## Screening single layers for effective electron mass

Among 9 single layers, one with an effective electron mass of 0.695 mₑ, to within 0.020 mₑ, is sought. Each candidate is calculated in turn with LDA in VASP. Structures used here come from an earlier relaxation with PBEsol. For each candidate, the band gap is known from earlier calculations:

```
candidate,band gap (eV)
CuSbBr4,0.571
In2S3,1.633
BiCl3,3.286
LiSbBr4,1.941
Bi2S3,1.387
InCl3,3.850
AgSbBr4,1.266
AsCl3,2.922
SbCl3,2.721
```

Earlier results for single layers show that those with a larger band gap mostly have a larger effective electron mass. This trend guided the choice of candidates.

The search starts with Bi2S3, which gives 0.264 mₑ. Since the value is below the target, InCl3 is chosen for its larger band gap of 3.850 eV. Its result is 0.706 mₑ. This is the crystal that was looked for, and the search ends.